### Matching a lattice parameter a specification within crystals with the rock-salt structure

Using VASP with PBE, 14 crystals with the rock-salt structure are screened one at a time for a lattice parameter a of 4.8946 Å, within 0.1000 Å. Each candidate's mean atomic mass is available beforehand, as listed here.

```
candidate  mean atomic mass (u)
HoSe                      122.0
CsBr                      106.4
SrNb                       90.3
CuRu                       82.3
BeS                        20.5
BO                         13.4
CoC                        35.5
CdH                        56.7
LaB                        74.9
NdTe                      135.9
BiTe                      168.3
VBe                        30.0
CsSe                      105.9
CdS                        72.2
```

Among crystals with the rock-salt structure, a higher mean atomic mass has mostly gone with a larger lattice parameter a in earlier results, and the search uses this as a guide.

First up is CsSe, at 7.3419 Å. The value is above target. A lower mean atomic mass should help, so BO (mean atomic mass 13.4 u) was run next and gives 3.8873 Å. Drawing a straight line through the last two points places the target near a mean atomic mass of 40.4 u. CoC (35.5 u) is nearest among those left and gives 3.9986 Å. With the result too low, the search moves to LaB, whose mean atomic mass is 74.9 u, a higher value. It yields 5.6609 Å. On a linear estimate, the target corresponds to a mean atomic mass of about 56.7 u. Running CdH, the closest remaining candidate at 56.7 u, gives 4.8473 Å. This is the crystal the search was looking for, so it ends here.